### Finding the number of layers that gives CdCl2 (P-4m2) a chosen electron affinity

We want the number of layers that brings the electron affinity of CdCl2 (P-4m2) to 4.294 eV. A deviation of up to 0.020 eV is accepted. The runs use r2SCAN+D3(BJ), in VASP 6.6.1. Calculations can be run at 1, 2, 3 and 5 layers, and at no other setting.

Run one, at 5 layers, returns 4.514 eV. Starting at an extreme setting gave a value that was too high. Only one direction is now open. The next run uses 2 layers and returns 4.301 eV. That is close enough to 4.294 eV. The search stops after two runs.